**Finding a target density among crystals of two elements**

The question was which of 17 crystals of two elements had a density of 7.544 g/cm³, within 0.600 g/cm³. We calculated the density one candidate at a time, with PET-OMat-S in UPET. The mean atomic mass was already known for every candidate. It is listed below.

```
candidate,structure,mean atomic mass (u)
Ta2N,R-3m,125.3
TaNb3,Fm-3m,114.9
MnB,Pnma,32.9
Al4Co3,Cm,40.7
NbCo3,Cu3Au type,67.4
Co2Os,C2/c,102.7
LaSi2,P4_332,65.0
CaAl2,I4/mmm,31.3
ZrTi,CsCl type,69.5
Au5W3,Im-3m,192.0
Ta2W3,C2/m,182.7
Co4W,I4/m,83.9
SiGe,Pmm2,50.4
NiAu,R-3m,127.8
Ga2S3,I4_1md,47.1
AlCu3,Pmmn,54.4
ScCu,CsCl type,54.3
```

We relied on a trend seen in crystals of two elements. Where the mean atomic mass was higher, the density was mostly higher too. The next candidate was picked on that basis. First came Co2Os. Its density was 14.529 g/cm³. Above the target. A crystal with a lower mean atomic mass was needed. We took Al4Co3 (40.7 u), which gave 5.178 g/cm³. From the last two results, a straight line pointed to a mean atomic mass near 56.4 u. We took AlCu3, whose mean atomic mass was 54.4 u. It gave 7.312 g/cm³. That result lay within the tolerance. This was the crystal looked for, found after three runs.